We seek, among 11 crystals that contain arsenic, a crystal whose minimum direct gap equals 1.86 eV to within 0.07 eV. Each candidate is computed in turn with PBEsol in FLEUR. Crystal structures were relaxed beforehand with r2SCAN. The table below lists the known mean atomic mass of every candidate.

```
candidate    structure  mean atomic mass (u)
Sc2In2As3F3         C2                 60.13
TlAsS2            R-3m                 85.86
AlIn2As3         I-4m2                 80.23
BaBiAsO6          P312                 57.47
Rb2KAsF6         Fm-3m                 39.89
AlGaInAs3         P3m1                 72.72
Ga3AlAs4         P-43m                 66.98
SrBiAsO6          P312                 51.95
Al2InSbAs2        Imm2                 73.40
In3AsP2          I-4m2                 80.22
In4AsP3             Cm                 78.39
```

Earlier results for crystals that contain arsenic indicate that those with a higher mean atomic mass mostly have a smaller minimum direct gap, which is used to guide the search.

The calculation for Ga3AlAs4 comes first and returns 0.73 eV. Next is BaBiAsO6, whose mean atomic mass of 57.47 u is lower. Its result is 1.87 eV. The result matches the target of 1.86 eV, so this crystal is the one sought.